The aim was to find the biaxial strain in the (0001) plane at which Zn2NCl (R3m) has a volume per atom of 16.685 Å³, to within 0.050 Å³, using PBE+D3(BJ) calculations in VASP 6.6.1. Calculations are available only at -2, -1, 0, +1 and +2 %, so the answer is limited to these settings.

Starting at 0 %, we obtain 16.591 Å³. It is known that stretching a crystal usually gives it more volume. As the value so far is too low, the search turned to +1 %, where the result was 16.832 Å³. The neighbouring settings 0 % and +1 % bracket the target of 16.685 Å³, but both results fall outside the tolerance, and the search stops without a match. The nearest result is 16.591 Å³ at 0 %. Joining the two results by a straight line gives about +0.4 % for the target.